# Selection of a crystal by formation energy from crystals that contain bismuth

We screen 10 crystals that contain bismuth for a formation energy of -0.558 eV/atom, within 0.090 eV/atom, calculating one candidate after another with r2SCAN in the unnamed plane-wave code. Earlier calculations give the mean nearest-neighbour distance of each candidate, listed below.

| candidate | structure | mean nearest-neighbour distance (Å) |
|---|---|---|
| Li8Ag4BiSb3 | P-43m | 2.8565 |
| ScAlBi2O6 | P-6m2 | 2.0464 |
| Bi4TeSO4 | Cmmm | 2.5260 |
| Sr3Bi2O8 | R-3m | 2.0859 |
| Cd2Bi | P6/mmm | 3.0461 |
| LaMnBiO | P4/nmm | 2.6125 |
| ScAl2BiO6 | I-42m | 1.9650 |
| V4Fe4BiSb3 | P-43m | 2.4947 |
| Th5Bi3 | P6_3/mcm | 3.2473 |
| InBi2BrO4 | P4/mmm | 2.3888 |

The choice is guided by earlier results for crystals that contain bismuth: where the mean nearest-neighbour distance is larger, the formation energy is mostly higher as well.

The first candidate is ScAl2BiO6, with a formation energy of -2.794 eV/atom. To raise the result, Li8Ag4BiSb3 is chosen for its larger mean nearest-neighbour distance of 2.8565 Å. It gives -0.475 eV/atom. This is within tolerance of the target, -0.558 eV/atom, so this crystal is the one sought. The search took two runs.